To find the number of layers at which AlCl3 (C2/m) has an electron affinity of 2.58 eV (within 0.01 eV), I ran a series of PBE+D3(BJ) calculations in the unnamed plane-wave code. No settings other than 1, 2, 3 and 4 layers can be used for the runs.

At 3 layers, the calculation gives 2.55 eV.

That is too low, and a single run does not show which way to go, so the next run was at 4 layers. It gave 2.58 eV. This agrees with 2.58 eV within the tolerance, so no further runs are needed.